## Finding a crystal with a target minimum optical phonon frequency among crystals of space group Cc

Suppose we need a crystal with a minimum optical phonon frequency of 39 cm⁻¹, within 4 cm⁻¹, and we have 14 crystals of space group Cc to choose from. The minimum optical phonon frequency is calculated with PET-OMat-S in UPET, one candidate at a time. The bulk modulus of each candidate is already known from earlier calculations, and the table below lists it.

```
candidate	bulk modulus (GPa)
InCuSeS	58.4
NbVO5	99.8
Hf3MoN2	202.3
AlTlAsP	56.6
Au2SiS3	15.8
AlAgTeSe	46.2
NbInBi	76.2
Li2VO3	105.4
Nb3AsP2	175.0
WSnO5	82.7
Hf2SiN4	158.0
AlAgSeS	56.9
InAuSn3	49.6
NbAlBi	85.8
```

We can let earlier results guide the search. Among crystals of space group Cc, those with a higher bulk modulus have mostly also shown a higher minimum optical phonon frequency.

Our first choice is WSnO5. Its minimum optical phonon frequency turns out to be 83 cm⁻¹.

To bring the value down toward the target, we pick a crystal with a lower bulk modulus, namely Au2SiS3 with 15.8 GPa. It yields 20 cm⁻¹.

Estimate by straight line: bulk modulus ≈ 36.0 GPa. Next AlAgTeSe (46.2 GPa): 28 cm⁻¹.

To bring the value up toward the target, we pick a crystal with a higher bulk modulus, namely InCuSeS with 58.4 GPa. It yields 60 cm⁻¹.

A linear estimate from the last two results gives a bulk modulus of about 50.4 GPa. The closest remaining candidate is InAuSn3, at 49.6 GPa. The result is 30 cm⁻¹.

That falls short of the target, so we move to a higher bulk modulus and calculate AlAgSeS (56.9 GPa). The result is 33 cm⁻¹.

This is where the search finishes, and it finishes without finding the crystal we wanted. From what we have learned so far, and following the rule behind the search, its bulk modulus ought to fall between 56.9 GPa and 58.4 GPa. None of the remaining candidates has a bulk modulus in that interval, so no further runs are needed. For reference, the best result came from AlAgSeS, at 33 cm⁻¹.